This brief looks for the pressure at which V12AlSn3 (Pmmm) has a lattice parameter b of 4.8439 Å, to within 0.0090 Å. The calculations use PET-OMat-S and are run with UPET. For reference, the available settings are 0, 5, 10 and 20 GPa, and no others.

A first run is made at 0 GPa. The result is 4.9437 Å. The current value is too high. From physics, pressure usually shortens the lattice parameters, so the search steps to 5 GPa. This gives 4.8920 Å.

A linear estimate based on the two most recent runs points to about 9.7 GPa. Running at the nearest setting, 10 GPa, gives 4.8427 Å. With this, the target of 4.8439 Å is reached within the tolerance, and no further runs are needed.